# Which pressure brings TaS2 (R-3m) to the wanted extinction coefficient at 193 nm?

We look for the pressure at which the extinction coefficient at 193 nm of TaS2 (R-3m) reaches 2.27, within 0.01, and answer this with LDA calculations in Elk. We relax the crystal structures with r2SCAN+D3(BJ) before these calculations. We restrict the search to 0, 2, 4 and 6 GPa, since the setup allows runs at these settings only.

At 0 GPa, the first calculation yields 2.21. At the outermost setting the first run gives a value that is too low. The remaining candidates all lie on one side, and the next run, with 2 GPa, gives 2.27. This is within the tolerance, so the search ends.